### Biaxial strain in the (10-10) plane and the strain normal to the plane of Ru (hcp)

The aim of this series of runs is to find the biaxial strain in the (10-10) plane at which the strain normal to the plane of Ru (hcp) reaches -0.827 %, within 0.200 %. Each run is a GFN1-xTB calculation in tblite. Calculations in this data set can be run only at -3, -1.5, +1.5 and +3 %, and no intermediate settings are available.

A first calculation at -3 % returns 1.884 %. The result up to here was too high. Given that a crystal that is stretched in a plane usually gets thinner across it, the appropriate next setting was +1.5 %, and it gave -0.748 %. The result falls within the tolerance around the target -0.827 %, which ended the search after two runs.